Target: a lattice parameter b of 3.54 Å for ZrHf2TiO8 (Pmm2), within 0.01 Å. To get there, the pressure is changed and each run is calculated in VASP with PBE. We can set up runs at 0, 5, 10 and 15 GPa and at no other setting.

Beginning with 10 GPa, the value comes out at 3.51 Å.

Pressure usually shortens the lattice parameters. With the value too low, that points to 0 GPa as the next setting. Result: 3.56 Å.

Straight-line estimate: 4.0 GPa. The run at 5 GPa, nearest to it, yields 3.53 Å.

Target reached, and the search ends after three runs.

All runs described above are listed below in the order they were made.

| pressure (GPa) | b (Å) |
|---|---|
| 10 | 3.51 |
| 0 | 3.56 |
| 5 | 3.53 |